The aim is to locate the biaxial strain in the (100) plane for which the minimum direct gap of BaSrF4 (P4/mmm) comes to 6.472 eV within 0.007 eV, using PBE+D3(BJ) in CP2K. Runs are only possible at -1, 0, +1 and +2 %, so the answer has to come from one of those settings.

A first calculation at -1 % comes out at 6.619 eV. The first run used the setting at the very end of the range, and its result was too high, so the search continued with the settings on the only side left, beginning with +1 %. It gave 6.550 eV.

Since the value moved the right way but fell short, +2 % comes next and gives 6.475 eV. That falls within the tolerance, so no further runs are needed.

Putting the runs together in the order they were made gives the following table.

\begin{tabular}{lr}
\hline
strain (\%) & minimum direct gap (eV) \\
\hline
-1 & 6.619 \\
1 & 6.550 \\
2 & 6.475 \\
\hline
\end{tabular}